Tuning the mean nearest-neighbour distance of MgZnO2 (R-3m) through the strain along [0001] under uniaxial stress

At which strain along [0001] under uniaxial stress does the mean nearest-neighbour distance of MgZnO2 (R-3m) come to 2.1443 Å, within 0.0006 Å? Calculations with MACE-MPA-0 in MACE 0.3.16 answer this. Results are available for -1.2, 0, +1.2 and +2.4 %, and nowhere in between.

At −1.2 %, the starting run gives 2.1319 Å.

It is known that stretching a crystal usually moves its atoms apart. With the current value too low, the next setting is 0 %, and it gives 2.1357 Å.

Drawing a straight line through the last two results puts the target near +2.7 %. The closest setting on offer, +2.4 %, gives 2.1443 Å.

This is within the tolerance, so the search ends here.